# Pressure and the lattice parameter c of Fe2CoNi3Pt2 (Pmmm)

We look for the pressure that brings the lattice parameter c of Fe2CoNi3Pt2 (Pmmm) to 7.1445 Å (tolerance 0.0080 Å), calculating with r2SCAN in VASP. Settings available for runs: 0, 4, 8 and 16 GPa. Intermediate values are not covered.

At 0 GPa, the calculation gives 7.2998 Å. Pressure usually shortens the lattice parameters. With the value so far too high, the search continues at 4 GPa, which yields 7.2579 Å. The last two runs, joined by a straight line, point to about 14.8 GPa. The closest setting we can use is 16 GPa, giving 7.1445 Å. With this result inside the tolerance, the search is complete.